The biaxial strain in the (110) plane is sought at which the volume per atom of La2PbS4 (I-42d) comes to 23.497 Å³ (tolerance 0.040 Å³). Method: PET-OMAD-S in UPET. Only the settings -2.4, -1.6, -0.8 and 0 % are available for runs.

First, at −1.6 %, the result is 23.206 Å³. The current value is too low. As stretching a crystal usually gives it more volume, −0.8 % is the setting to try next. It gives 23.377 Å³. A straight line through the last two runs reaches the target near −0.24 %. The nearest available setting, 0 %, gives 23.569 Å³. No setting meets the tolerance. −0.8 % and 0 % are neighbours whose results bracket 23.497 Å³, and the closer one is 0 % (23.569 Å³). Linear interpolation puts the target near −0.30 %.

The table below gathers these runs in sequence.

\begin{tabular}{lr}
\hline
strain (\%) & volume per atom (Å³) \\
\hline
-1.6 & 23.206 \\
-0.8 & 23.377 \\
0 & 23.569 \\
\hline
\end{tabular}